The search covers 12 crystals of three elements, with an electronic permittivity of 5.523, within 0.300, as the aim. One candidate at a time is calculated with LDA in the unnamed plane-wave code. The minimum direct gap of each candidate, known from earlier calculations, is listed below.

```json
[
  {"candidate": "La2I3F3 (Amm2)", "minimum direct gap (eV)": 1.90},
  {"candidate": "TiZnO3 (R-3)", "minimum direct gap (eV)": 3.08},
  {"candidate": "Mg3ZnO4 (Pm-3m)", "minimum direct gap (eV)": 3.72},
  {"candidate": "MgZnO2 (P-4m2)", "minimum direct gap (eV)": 2.04},
  {"candidate": "Li2SiO3 (Cmc2_1)", "minimum direct gap (eV)": 5.75},
  {"candidate": "Sc2InN3 (P-3m1)", "minimum direct gap (eV)": 2.03},
  {"candidate": "ZrPCl (P3m1)", "minimum direct gap (eV)": 1.75},
  {"candidate": "ScAlO3 (P6_3/mmc)", "minimum direct gap (eV)": 4.63},
  {"candidate": "TeSO6 (R-3)", "minimum direct gap (eV)": 1.69},
  {"candidate": "MgZnSe2 (P-4m2)", "minimum direct gap (eV)": 1.76},
  {"candidate": "Hf5GeN8 (I-4)", "minimum direct gap (eV)": 1.65},
  {"candidate": "CaSnF6 (Fm-3m)", "minimum direct gap (eV)": 5.75}
]
```

In crystals of three elements, as earlier results show, the electronic permittivity mostly falls as the minimum direct gap rises, being lower where the minimum direct gap is larger, and the choice follows this.

Starting with MgZnO2, the result is 3.758. Since the result is too low, Hf5GeN8 is taken next, with its smaller minimum direct gap of 1.65 eV. It gives 8.718. A straight line through the last two results puts the target at a minimum direct gap of about 1.90 eV. Of the crystals left, La2I3F3 comes nearest, at 1.90 eV, and gives 4.457. A linear estimate from the last two results places the target near a minimum direct gap of 1.84 eV. The closest remaining candidate is MgZnSe2 (1.76 eV), which gives 6.021. After four runs, the search closes without a match. The guiding rule and the data gathered point to a minimum direct gap between 1.76 eV and 1.90 eV, but none of the remaining candidates lies there. The nearest value obtained was that of MgZnSe2, at 6.021.